We look for the share of As replaced by P that brings the lattice parameter a of FeAs2 (Pnnm) to 5.315 Å, within 0.004 Å, using PBE calculations in Quantum ESPRESSO. We can compute the crystal only at 0, 6.25, 12.5 and 25 %.

The first run, at 12.5 %, gives 5.272 Å. That is too low, and one run does not show which way to go, so we try 6.25 %. It gives 5.293 Å.

The direction is right, the distance not yet. At 0 %, the value is 5.313 Å. The value falls inside the tolerance around the target, which ends the search after three runs.